FLEUR MaX-R8.1 calculations with LDA guide the search. The target is a minimum direct gap of 0.54 eV for GeC (P6_3/mmc), within 0.02 eV. We vary the pressure. Before these calculations we relax all structures with r2SCAN+D3(BJ). We can run the calculation only at 0, 0.5, 1 and 1.5 GPa.

Run one uses 0 GPa and yields 0.59 eV.

The first run used a setting at one end of the range and gave a value that is too high. Only settings on one side remain. The next run therefore uses 0.5 GPa, which gives 0.51 eV.

We find no suitable setting. The target of 0.54 eV falls between the results for the neighbouring settings 0 GPa and 0.5 GPa. Both lie outside the tolerance. Of the two, 0.5 GPa comes closest with 0.51 eV. Interpolating in a straight line, we estimate the target at about 0.31 GPa.